## A search among crystals of three elements for a specified mean nearest-neighbour distance

This brief records a search among 9 crystals of three elements for a mean nearest-neighbour distance of 2.035 Å (tolerance 0.040 Å). Each candidate is calculated in turn with VASP at the r2SCAN level.

For all candidates, the mean atomic mass is available in advance, as follows.

| candidate | mean atomic mass (u) |
|---|---|
| CsGaS2 (C2/c) | 66.7 |
| Ga3SbP2 (P2/m) | 65.5 |
| YPdBi (half-Heusler) | 134.8 |
| Al4CdO7 (C2/c) | 27.7 |
| In3BN4 (P-43m) | 51.4 |
| Al3NiCu (P-3m1) | 40.6 |
| Sc2GaP3 (P-6m2) | 42.1 |
| CuSbTe2 (R-3m) | 110.1 |
| Ti7NiSi8 (Pm) | 38.7 |

In earlier results for crystals of three elements, the mean atomic mass and the mean nearest-neighbour distance mostly rise together, so that a higher mean atomic mass tends to accompany a larger mean nearest-neighbour distance. This informs the choice of candidate.

For the first candidate, CsGaS2, the mean nearest-neighbour distance comes out as 2.638 Å.

The last value being too high, Ti7NiSi8 follows, with a lower mean atomic mass of 38.7 u. It returns 2.451 Å.

Being too high, the last result points to a lower mean atomic mass. Al4CdO7, with 27.7 u, is calculated next and gives 1.791 Å.

Result: no crystal found. Judging by the results so far and the rule that guided the search, the mean atomic mass of the sought crystal is expected to lie between 27.7 u and 38.7 u. No untried candidate lies in this interval. The closest result was 1.791 Å, for Al4CdO7.